Which of the crystals of space group P4/mmm meets a target maximum zone-centre phonon frequency without LO shift?

The aim is to identify, from 9 crystals of space group P4/mmm, a crystal whose maximum zone-centre phonon frequency without LO shift equals 147.1 cm⁻¹ with a tolerance of 10.0 cm⁻¹. Candidates are calculated one after another with PET-OMat-S in UPET 0.3.1.

Each candidate is listed below together with its mean atomic mass, which is known beforehand.

<table>
<tr><th>candidate</th><th>mean atomic mass (u)</th></tr>
<tr><td>TaMn6PtN2</td><td>73.37</td></tr>
<tr><td>LaVSO2</td><td>50.78</td></tr>
<tr><td>YScN2</td><td>40.47</td></tr>
<tr><td>Cs2CdPbBr6</td><td>106.49</td></tr>
<tr><td>Ti3Ru2Mo</td><td>73.62</td></tr>
<tr><td>Ba2VPO6</td><td>45.26</td></tr>
<tr><td>HfCo2Si</td><td>81.11</td></tr>
<tr><td>FeCo2Ni</td><td>58.10</td></tr>
<tr><td>V2GaAgO6</td><td>37.55</td></tr>
</table>

In the case of crystals of space group P4/mmm, earlier work shows that a higher mean atomic mass is largely associated with a lower maximum zone-centre phonon frequency without LO shift, and the search is steered accordingly.

We begin with TaMn6PtN2, for which the maximum zone-centre phonon frequency without LO shift is 602.4 cm⁻¹.

The result is above the target, so HfCo2Si, with a higher mean atomic mass of 81.11 u, is calculated next and gives 335.6 cm⁻¹.

With the value too high, a higher mean atomic mass is sought, and Cs2CdPbBr6 (106.49 u) is selected. It returns 149.5 cm⁻¹.

The target is reproduced within the tolerance, and this crystal is accordingly selected.